# The minimum direct gap of MoS2 (P6_3/mmc) as a function of strain along [1-100] under uniaxial stress

For MoS2 (P6_3/mmc), we want the strain along [1-100] under uniaxial stress at which its minimum direct gap equals 1.766 eV within 0.009 eV. Runs with PBE in Quantum ESPRESSO settle this. All structures used here had first been relaxed with PBE+D3(BJ). The settings available for the runs were -2, -1, 0, +1 and +2 %, and no others.

We start at 0 %, which gives 1.704 eV. Since the value is too low and one run leaves the direction open, we add a run at -1 %, giving 1.748 eV. The step helped but fell short, so we push on to -2 %. The result is 1.795 eV. The results for -2 % and -1 %, two neighbouring settings, bracket the target of 1.766 eV, but each lies outside the tolerance. The nearest is the one for -1 %, which gives 1.748 eV. A straight line between the two results crosses the target at about -1.4 %.